### Search for the share of Te replaced by Se at which HgTe (zinc blende) reaches a target density

Sought: the share of Te replaced by Se at which HgTe (zinc blende) has a density of 8.053 g/cm³, within 0.007 g/cm³. Calculated with PBEsol in the unnamed plane-wave code. Calculations can be run at 0, 25, 50, 75 and 100 % only.

At 0 % the result is 7.900 g/cm³. The result of the first run, made at an end of the range, is too low. Only settings on one side are left, and 50 % comes next, giving 7.980 g/cm³. A linear estimate through the last two results gives about 96 %. Nearest available is 100 %: 8.048 g/cm³. This is within the tolerance. The search is complete after three runs.